For Si5Ge7 (Cm), the lattice parameter a is to be brought to 14.93 Å, within 0.02 Å, by varying the share of Si replaced by In. Calculations with r2SCAN in VASP supply the values. Results can be obtained at 0, 6.67, 10 and 20 %, but not at intermediate settings.

Starting at 6.67 %, the calculation returns 14.71 Å. This is too low, and one run does not show which direction to take. A second run at 20 % gives 14.92 Å. This meets the tolerance. The search is complete.